# Target longitudinal speed of sound of HgTe (zinc blende) and the corresponding pressure

At what pressure does HgTe (zinc blende) have a longitudinal speed of sound of 2.86 km/s, within 0.01 km/s? This is determined by calculation, using PBEsol in VASP 6.6.1. Calculations can only be run at the following settings: 0, 1, 2 and 4 GPa.

A first calculation at 0 GPa yields 2.78 km/s. Starting from an extreme setting produced a value that is too low, so every remaining candidate lies on the opposite side. Running 1 GPa next yields 2.85 km/s. That lies within tolerance, and no further runs are needed.